Setting the pressure to match a wanted density for TiCoSb (half-Heusler)

Goal of this workflow: a density of 7.76 g/cm³ (within 0.02 g/cm³) for TiCoSb (half-Heusler), reached by adjusting the pressure. Each run is an r2SCAN calculation in VASP 6.6.1. The set of settings that can be run is fixed to 0, 2, 4 and 8 GPa.

At 0 GPa, the first calculation comes out at 7.57 g/cm³.

We know that pressure raises the density. With the current value too low, the workflow steps to 2 GPa and obtains 7.66 g/cm³.

Drawing a straight line through the last two points puts the target near 4.2 GPa. We run at 4 GPa, the closest setting we can use, and get 7.75 g/cm³.

This meets the target within the tolerance. The search took three runs in total.